# Tuning the effective hole mass of W4Se5S3 (P3m1) by biaxial strain in the (0001) plane

This study addressed the biaxial strain in the (0001) plane required for an effective hole mass of 1.17 mₑ in W4Se5S3 (P3m1), within 0.02 mₑ. The effective hole mass was calculated with PBE+D3(BJ) using GPAW. Only the settings -2, -1, 0, +1 and +2 % were available for the calculations.

The search began at +2 %, which gave 0.81 mₑ. With the first result too low at an end of the available range, all remaining candidates lay on a single side. +1 % was tried next and gave 0.86 mₑ. The previous step moved toward the target without reaching it. A run further along, at 0 %, yielded 0.94 mₑ. A linear estimate based on the last two runs gave about -2.9 %, and the next calculation was made at the nearest setting, -2 %. It gave 1.16 mₑ. With this value within the tolerance, the search ended.

The runs described above were made in the order shown below.

```
strain (%),hole mass (mₑ)
2,0.81
1,0.86
0,0.94
-2,1.16
```